Which of the 8 films with (11-20) faces reaches a work function of 4.585 eV, within 0.040 eV? To answer this, r2SCAN+SOC calculations in the unnamed code are run for one candidate at a time. Listed below is the mean nearest-neighbour distance of every candidate, as obtained in earlier calculations.

| candidate | crystal structure | film | mean nearest-neighbour distance (Å) |
|---|---|---|---|
| Mg2PtSn(11-20) | P6_3/mmc | 11.5 Å | 2.6835 |
| V6Mo(11-20) | R-3 | 5.6 Å | 2.4550 |
| BaPdAs(11-20) | P-6m2 | 10.8 Å | 2.7497 |
| MoP(11-20) | WC type | 8.1 Å | 2.4100 |
| Si6GeC(11-20) | R3m | 5.5 Å | 2.1628 |
| SrAlGe(11-20) | P-6m2 | 8.6 Å | 2.7609 |
| Zr2S(11-20) | CdI2 type | 3.5 Å | 2.5786 |
| AgPtBi2(11-20) | P-3m1 | 8.9 Å | 2.7813 |

Guiding the choice is a trend seen in earlier results for films with (11-20) faces, where a larger mean nearest-neighbour distance mostly goes with a smaller work function.

First in line is V6Mo(11-20), whose work function is 4.204 eV.

Too low. Next comes MoP(11-20), whose mean nearest-neighbour distance is smaller, at 2.4100 Å, and its result is 4.569 eV.

Its value matches the target of 4.585 eV within the tolerance, so the search ends here.